Using r2SCAN in the unnamed code, we go through 9 crystals of space group R-3m that contain oxygen one at a time, looking for a maximum zone-centre phonon frequency without LO shift of 671.42 cm⁻¹ within 5.00 cm⁻¹. From earlier calculations we already know the bulk modulus of each candidate:

| candidate | bulk modulus (GPa) |
|---|---|
| KBiO2 | 76.5 |
| GaAgO2 | 160.3 |
| InCuO2 | 140.5 |
| LaAgO2 | 99.2 |
| CuBiO2 | 109.4 |
| Ti2CO | 238.5 |
| YCuO2 | 127.7 |
| GaCuO2 | 174.8 |
| LiCoO2 | 164.3 |

Among crystals of space group R-3m that contain oxygen, a higher bulk modulus mostly goes with a higher maximum zone-centre phonon frequency without LO shift, according to earlier results. That helps us pick the next candidate. Starting with LaAgO2, we get 575.37 cm⁻¹. Below the target, so we choose InCuO2, whose bulk modulus of 140.5 GPa is higher, and obtain 671.88 cm⁻¹. This is the crystal we were looking for, found after two runs.